**Finding the biaxial strain in the (001) plane at which HfTi3O8 (Immm) reaches a target minimum direct gap**

At which biaxial strain in the (001) plane does the minimum direct gap of HfTi3O8 (Immm) come to 2.08 eV, within 0.01 eV? This was determined from AM05 calculations in SIESTA. Within this study, runs can be made at 0, +0.75, +1.5 and +2.25 % and at no other setting.

Our initial setting of 0 % gives 2.11 eV. +1.5 % was tried next, because the first run, made at the end of the range of settings, gave a value that was too high and left candidates on one side only. It gave 2.04 eV. A straight line through the last two runs reaches the target at about +0.64 %. The nearest available setting, +0.75 %, gives 2.08 eV. This lies within the tolerance, and the search for 2.08 eV ended after three runs.